This study identifies, by calculation, the strain along [010] under uniaxial stress required for the minimum direct gap of W3MoSe6S2 (Pm) to equal 1.669 eV within 0.007 eV. All runs use HSE06@PBE as implemented in GPAW. The crystal structures had previously been relaxed with PBE+D3(BJ). No settings other than -1.5, 0, +1.5 and +3 % were included in the calculations.

An initial run at 0 % yields 1.620 eV.

The value is too low. Since one run alone does not show which way to proceed, a further run is made at +1.5 %, which yields 1.667 eV.

As this matches 1.669 eV within the tolerance, the procedure is complete after two runs.